## Selecting from crystals of space group I-42d by band gap

The band gap should be 1.45 eV, within 0.02 eV. Candidates: 8 crystals of space group I-42d, calculated in turn with PBEsol+D3(BJ) in GPAW. Known volumes per atom of the candidates, from earlier calculations:

```
candidate,volume per atom (Å³)
GaAgSe2,23.7
GaAlP2,20.1
AgGaS2,20.6
AlAgTe2,28.8
ZnSnP2,21.7
InAlN2,12.5
MgSiAs2,22.7
MgSiP2,20.2
```

Among crystals of space group I-42d, a larger volume per atom has mostly gone with a smaller band gap in earlier results. The search uses this to pick candidates.

Run 1, AlAgTe2: 1.24 eV.

To bring the value up, GaAgSe2 is chosen for its smaller volume per atom (23.7 Å³). Result: 0.28 eV.

The result for GaAgSe2 moved away from the target, against the rule of thumb. Volume per atom is not all that counts. The search continues. To bring the value up, InAlN2 is chosen for its smaller volume per atom (12.5 Å³). Result: 1.44 eV.

That is within the tolerance around the target of 1.45 eV, so this crystal is the answer. The search took three runs.